Which of 12 crystals of space group P6_3/mmc has a density of 3.923 g/cm³, within 0.800 g/cm³? We calculate the density for one candidate at a time with LDA in VASP.

The mean atomic mass needs no new calculation. The values for all candidates are these:

| candidate | mean atomic mass (u) |
|---|---|
| Rh | 102.91 |
| PbS | 119.63 |
| Si | 28.09 |
| ZrP | 61.10 |
| Os | 190.23 |
| Ir | 192.22 |
| Ti3Sn | 65.58 |
| Hf | 178.49 |
| P | 30.97 |
| Pd | 106.42 |
| ZrAl2 | 48.40 |
| Ti2AlC | 33.68 |

Earlier results for crystals of space group P6_3/mmc show that those with a higher mean atomic mass mostly have a higher density, and we use this to guide the choice.

For the first candidate, Ti3Sn, the calculation gives 6.474 g/cm³.

Too high, so we move to a lower mean atomic mass and try ZrAl2 (48.40 u). Its result is 4.744 g/cm³.

A straight line through the last two results puts the target at a mean atomic mass of about 40.25 u. Of the candidates left, Ti2AlC comes nearest (33.68 u), and it gives 4.205 g/cm³.

With this result inside the tolerance, the search has found its crystal after three runs.